# Finding a crystal with a wanted formation energy among crystals that contain zirconium

The task is to find which of 14 crystals that contain zirconium comes to a formation energy of -2.7937 eV/atom, allowing 0.1000 eV/atom. The candidates are calculated with PBEsol in Quantum ESPRESSO, one at a time.

The mean nearest-neighbour distance of each candidate is already known from earlier calculations and is listed in the table below.

```
candidate       structure  mean nearest-neighbour distance (Å)
ZrTi2NbGe4           P2/m                                 2.64
Zr3Hf            P6_3/mmc                                 3.13
ZrTi2VSi4            Pmmm                                 2.57
Zr2Hf3SnO2             C2                                 2.22
ZrHfSe2O2            Pmm2                                 2.22
ZrTaVSi6               P2                                 2.54
Ba2Zr3NbPb2O12       I4mm                                 2.21
ZrNbO4                 Pc                                 2.06
ZrSiO4               P2/c                                 1.82
ZrSi2GeO8            Imm2                                 1.80
Zr2SiGeO8             I-4                                 1.79
Sr4ZrO6              R-3c                                 2.27
ZrAs2                Pnma                                 2.71
Zr2CN              P4/mmm                                 2.30
```

The choice of candidates was guided by a trend seen in earlier results for crystals that contain zirconium: those with a larger mean nearest-neighbour distance mostly have a higher formation energy. The first calculation is for ZrAs2 and gives -0.9215 eV/atom. The result lies above the target, so Ba2Zr3NbPb2O12 is tried next, as its mean nearest-neighbour distance is smaller (2.21 Å). It gives -2.8281 eV/atom. The result is within the tolerance, which means this crystal is the answer, found after two runs.